For MnFeC2O6 (R-3), we want a volume per atom of 10.36 Å³ (within 0.02 Å³) and ask which biaxial strain in the (0001) plane gives it. Calculations with PBE in Quantum ESPRESSO 7.5 were used to find out. The runs were limited to -1.5, 0, +1.5 and +3 %, so no other settings were available to us.

The run at 0 % comes out at 10.22 Å³.

So far the value is too low. We know that stretching a crystal usually gives it more volume, so the next step was +1.5 %, which gave 10.36 Å³.

We stopped here, since this result is within the tolerance. In total the search took two runs.